The question here is what pressure brings the mean nearest-neighbour distance of Ni2AsP (C2/m) to 2.2750 Å, to within 0.0010 Å. Calculations with PBEsol in GPAW answer it. For this check, the available settings are 0, 2, 4, 6 and 8 GPa, so the answer has to come from one of those.

The first calculation, at 0 GPa, gives 2.2935 Å. Pressure usually brings the atoms closer together. Given that the value is too high, 2 GPa is the sensible next setting, and it gives 2.2869 Å. The last two runs, joined by a straight line, hit the target at roughly 5.6 GPa. 6 GPa is the nearest setting I can use, and it gives 2.2743 Å. This one is inside the tolerance, and the search ends with three runs.

The table below lists every run so far, oldest first.

```
pressure (GPa)  mean nearest-neighbour distance (Å)
0                                            2.2935
2                                            2.2869
6                                            2.2743
```